Target: a density of 4.765 g/cm³ for Al4SbAs3 (P-43m), to within 0.080 g/cm³. Variable: share of Al replaced by Ga. Calculations: r2SCAN, VASP 6.6.1. Calculations are available only at 0, 25, 50, 75 and 100 %.

Starting at 75 %, the value obtained is 4.979 g/cm³.

The result lies above the target. To find out which way the value moves, a run at 50 % is made, giving 4.602 g/cm³.

The search ends without a match. Settings 50 % and 75 % are neighbours and their results enclose 4.765 g/cm³, yet both fall outside the tolerance. Closest: 50 %, 4.602 g/cm³. Interpolated setting for the target: about 61 %.